For BN (P6_3/mmc), we search for the pressure that brings the band gap to 3.08 eV, allowing a deviation of 0.02 eV. All runs use rev-vdW-DF2 in VASP. Only the following settings are available for runs: 0, 1, 2 and 4 GPa.

Starting at 1 GPa, we find 3.36 eV. The value is above the target. With only one run we do not yet know the direction, so we try 2 GPa and obtain 3.25 eV. The linear estimate from the last two runs is about 3.5 GPa. The nearest setting we can use is 4 GPa, and it yields 3.07 eV. This is within the tolerance, so 4 GPa is our answer, with a value of 3.07 eV after three runs.